Screening point defects in crystals that contain tungsten for a wanted value of the change in volume per atom

Target: a change in volume per atom of -2.36 %, within 0.40 %, among 13 point defects in crystals that contain tungsten. Method: PBEsol in SIESTA 5.4.2, one candidate per run.

The distance to the site's neighbours of each candidate is known from earlier calculations and is listed in the table below.

| candidate | crystal structure | defect | mean distance to neighbours (Å) |
|---|---|---|---|
| CaWO4 | I4_1/a | Ti-doped, cell of 24 atoms | 1.8486 |
| W | bcc | 12.5% La | 2.7971 |
| WO3 | P6/mmm | Cu-doped, cell of 24 atoms | 1.9282 |
| TaWN2 | P3m1 | 25% Mo | 2.0716 |
| W4MoN5 | Amm2 | 20% S | 2.5932 |
| WN | WC type | 12.5% B | 2.1978 |
| SrWO4 | I4_1/a | 12.5% N | 1.8551 |
| W5Mo | Cmmm | 20% Ta | 2.7728 |
| TaW2Mo2N5 | P-6m2 | 20% C | 2.1793 |
| BaWO4 | I4_1/a | Cs-doped, cell of 24 atoms | 2.9116 |
| WSi2 | P6_222 | 16.7% Sn | 2.7240 |
| WSnO5 | Pmc2_1 | Al-doped, cell of 28 atoms | 1.9344 |
| W3MoO12 | Pmm2 | Ta-doped, cell of 32 atoms | 1.9287 |

A guide for the search comes from earlier results for point defects in crystals that contain tungsten. Within this group, a larger distance to the site's neighbours mostly goes with a larger change in volume per atom. The first run is for Cs-doped BaWO4 and gives 3.82 %. Since the value is too high, the next crystal should have a smaller distance to the site's neighbours. The choice is WN with 12.5% B, at 2.1978 Å, and it yields 0.93 %. Because the last result exceeds the target, SrWO4 with 12.5% N is taken next for its smaller distance to the site's neighbours of 1.8551 Å. Its result is 1.15 %. SrWO4 with 12.5% N takes the value further from the target, not closer, which shows that the distance to the site's neighbours is only part of the picture. The search carries on. Because the last result exceeds the target, Ti-doped CaWO4 is taken next for its smaller distance to the site's neighbours of 1.8486 Å. Its result is -2.40 %. This crystal is the one that was looked for, so the search ends here.